**Setting the density of TaW3N4 (Amm2): a search over biaxial strain in the (001) plane**

At which biaxial strain in the (001) plane does the density of TaW3N4 (Amm2) reach 15.673 g/cm³, within 0.040 g/cm³? This is answered with PBE calculations in VASP. The available settings are limited to -1, 0, +1 and +2 %.

The search begins at +1 %, with a result of 15.362 g/cm³. The last result was too low. Given that stretching a crystal usually lowers its density, 0 % is chosen next. It yields 15.566 g/cm³. Not far enough yet. Continuing in the same direction to -1 %: 15.769 g/cm³. No setting meets the tolerance. The target 15.673 g/cm³ lies between the results of the neighbouring settings -1 % and 0 %, but neither is close enough. The closest is -1 %, at 15.769 g/cm³. Linear interpolation between the two reaches the target at about -0.5 %.